At what strain along [001] under uniaxial stress does the mean nearest-neighbour distance of LaSn3 (Cu3Au type) reach 3.321 Å, within 0.001 Å? Calculations with LDA in CP2K are used to answer this. Calculations are available only at 0, +0.75, +1.5 and +2.25 %.

A first calculation at 0 % gives 3.331 Å. Settings on only one side remain after the first run, at an extreme setting, returned a value that is too high. Running +1.5 % next gives 3.313 Å. The last two runs, joined by a straight line, point to about +0.83 %. At +0.75 %, the nearest available setting, the result is 3.322 Å. This meets the target of 3.321 Å within the tolerance, and no further runs are needed.